**Finding the biaxial strain in the (001) plane that gives LaYC2I2 (Cm) a prescribed volume per atom**

Calculations with PBE+D3(BJ) in GPAW are used to determine the biaxial strain in the (001) plane at which the volume per atom of LaYC2I2 (Cm) equals 26.7 Å³, within 0.1 Å³. Only a limited set of settings is available for the calculations, namely 0, +1.2, +2.4 and +3.6 %.

A starting value of 25.7 Å³ is obtained at 0 %. It is known that stretching a crystal usually gives it more volume. With the current value too low, the setting is therefore moved to +1.2 %, and 26.1 Å³ is obtained. The change was in the right direction but too small. A run at +3.6 %, further along, yields 27.0 Å³. A straight line through the last two runs reaches the target at about +2.8 %. The nearest available setting is +2.4 %, which gives 26.5 Å³. The search is ended without success. Although 26.7 Å³ is bracketed by the results for +2.4 % and +3.6 %, both lie outside the tolerance. The best available setting is +2.4 %, with 26.5 Å³, while interpolation suggests that the target would be reached at about +2.9 %.